From 12 crystals that contain cobalt, a crystal is to be identified whose transverse speed of sound is 2.398 km/s, within 0.080 km/s. The transverse speed of sound is obtained one candidate at a time from SevenNet-l3i5 calculations in SevenNet. The values of volume per atom from earlier calculations are collected in the following table.

```
candidate            structure  volume per atom (Å³)
MnAl5Co2NiPt                Pm                 12.58
InCoO3        cubic perovskite                 10.21
Co2NiMoSi8                 R3m                 13.54
Ta2Co9W                  P-3m1                 11.87
CoAgSb4                 P2_1/c                 23.24
CrCo2WO8                    P2                  9.85
Hf3Co3SiGe2                P-6                 14.96
Zr2CoCu                     Pm                 17.06
Co3Pd                     Imm2                 12.31
CoNi4                     I4/m                 10.82
Co3Ni5                    P2/m                 10.75
Fe2CoNi3B6                Amm2                  8.09
```

The choice is guided by earlier results for crystals that contain cobalt: where the volume per atom is larger, the transverse speed of sound mostly takes a smaller value.

For MnAl5Co2NiPt, the first candidate, the calculation gives 2.697 km/s. Since the value is too high, a candidate with a larger volume per atom is chosen, namely Co2NiMoSi8 (13.54 Å³). The calculation gives 2.450 km/s. This lies within the tolerance, and the crystal is accordingly the one sought.